The aim is to find the strain along [0001] under uniaxial stress that brings the band gap of AlIn2N3 (P3m1) to 0.581 eV, within a tolerance of 0.006 eV. The calculations are carried out with r2SCAN in GPAW. It should be recorded that runs were possible at 0, +0.5, +1 and +1.5 % and at no other settings.

At 0 %, the result was 0.697 eV. Because the first run was made at the extreme setting and its result was too high, the search can proceed in one direction only. The run at +1 % followed and gave 0.621 eV.

The last two results, joined by a straight line, indicate roughly +1.53 %. At +1.5 %, the closest setting, the result was 0.583 eV. The target is thus met within the tolerance, and the search concludes.